**MgSiAs2 (I-42d): setting the ionisation energy by thickness of a film with (110) faces**

Our goal here: an ionisation energy of 5.595 eV for MgSiAs2 (I-42d), within 0.002 eV, by choosing the right thickness of a film with (110) faces. All runs are done with HSE06@PBE in GPAW. All structures used here were first relaxed with PBEsol. You can pick from 6.3, 8.4, 10.5 and 12.6 Å, and no other settings are possible for the runs.

The first run, at 8.4 Å, gives 5.589 eV. The value is below the target, but from a single run we cannot tell the direction. A second run at 6.3 Å gives 5.466 eV. We moved away from the target, so the next run is at 10.5 Å, on the other side. It gives 5.595 eV. That is close enough to 5.595 eV, and the search ends after three runs.